This search covers 11 gallium-doped crystals that contain carbon. The aim is a substitution energy of 4.6 eV, within 0.1 eV, calculated with SevenNet-0 in SevenNet, one crystal after another. The distances to the site's neighbours of the candidates come from earlier calculations and are listed below.

```
candidate	crystal structure	defect	mean distance to neighbours (Å)
C	Ia-3	Ga-doped, cell of 32 atoms	1.937
Si2PbC3	Imm2	Ga-doped, cell of 30 atoms	2.050
Si4SnC5	P3m1	Ga-doped, cell of 40 atoms	2.033
Cr2AlC	P6_3/mmc	Ga-doped, cell of 32 atoms	2.754
SiGe4C	P3m1	Ga-doped, cell of 24 atoms	2.427
Si5GeC4	Cm	Ga-doped, cell of 30 atoms	2.004
CaCdC2O6	R-3	Ga-doped, cell of 40 atoms	1.770
SiC	Pmm2	Ga-doped, +2.4% biaxial strain in the (010) plane, cell of 32 atoms	2.062
Si3GeSnC3	P3m1	Ga-doped, cell of 32 atoms	2.410
Si2SnC3	P3m1	Ga-doped, cell of 24 atoms	2.024
B13C2	R-3m	Ga-doped, cell of 60 atoms	2.058
```

The choice follows a trend from earlier results: in gallium-doped crystals that contain carbon, the distance to the site's neighbours and substitution energy mostly move in opposite directions, so a larger distance to the site's neighbours points to a lower substitution energy.

The calculation for Ga-doped Si3GeSnC3, our first pick, gives 0.1 eV. That is too low, so we move to a crystal with a smaller distance to the site's neighbours: Ga-doped C, at 1.937 Å. It gives 4.6 eV. The result meets the target of 4.6 eV, so this crystal is the answer.